Which of 12 crystals with the rock-salt structure that contain arsenic has a Fermi velocity of 7.52 ×10⁵ m/s, within 0.40 ×10⁵ m/s? The Fermi velocity is calculated for one candidate at a time with PBE in FLEUR MaX-R8.1. With PBEsol, the crystal structures had been relaxed prior to the calculations reported here.

For each candidate, the table gives the known mean atomic mass.

| candidate | mean atomic mass (u) |
|---|---|
| TaAs | 127.94 |
| MnAs | 64.93 |
| FeAs | 65.38 |
| DyAs | 118.71 |
| BAs | 42.87 |
| GaAs | 72.32 |
| HoAs | 119.93 |
| AlAs | 50.95 |
| TmAs | 121.93 |
| NbAs | 83.91 |
| TiAs | 61.39 |
| InAs | 94.87 |

Since earlier results for crystals with the rock-salt structure that contain arsenic show a lower Fermi velocity mostly where the mean atomic mass is higher, the candidates are chosen with this in mind.

A first calculation, for TmAs, yields a Fermi velocity of 0.66 ×10⁵ m/s.

With the value below the target, FeAs is tried next for its lower mean atomic mass of 65.38 u. The result is 2.92 ×10⁵ m/s.

The next candidate, BAs, has a lower mean atomic mass (42.87 u), as the last result was too low. It gives 12.15 ×10⁵ m/s.

Linear estimate from the last two results: a mean atomic mass of about 54.16 u. Nearest among those left is AlAs with 50.95 u. Its result is 7.42 ×10⁵ m/s.

The target of 7.52 ×10⁵ m/s is met within the tolerance by this crystal, and no further candidates are needed.